Finding a crystal among crystals that contain gallium that has the wanted maximum zone-centre phonon frequency without LO shift

Question: which of 14 crystals that contain gallium reaches a maximum zone-centre phonon frequency without LO shift of 600.89 cm⁻¹, to within 20.00 cm⁻¹? Candidates are run one after another with PET-MAD-S 1.6 in UPET 0.3.1. Here is the mean atomic mass of every candidate, known beforehand:

```
candidate    structure  mean atomic mass (u)
GaTlAg2O4        P-3m1                    69
GaInF6             R-3                    37
GaSb2AsP2         P3m1                    75
SrGa2In2          Imm2                    91
Ga5Sb4P            I-4                    87
ZrGa           WC type                    80
Ga5InSb6            Cm                    99
Al5Ga2As5P2        R3m                    51
AlGa4As4N          R3m                    62
Y4GaSb            R-3m                    91
AlGa4N5            R3m                    38
Y2ScGaN4          P2/m                    44
La2ZnGaAg4        R-3m                   106
GaTlAs2         P4/mmm                   106
```

Among crystals that contain gallium, a higher mean atomic mass has mostly gone with a lower maximum zone-centre phonon frequency without LO shift in earlier results, and the search uses that as a guide.

A first calculation for GaSb2AsP2 gives a maximum zone-centre phonon frequency without LO shift of 355.25 cm⁻¹. The result is below the target, so the next candidate should have a lower mean atomic mass. Al5Ga2As5P2, with 51 u, comes out at 448.14 cm⁻¹. That is too low, so next comes a crystal with a lower mean atomic mass: GaInF6, at 37 u. It gives 617.94 cm⁻¹. This crystal is the one we were after, and the search ends.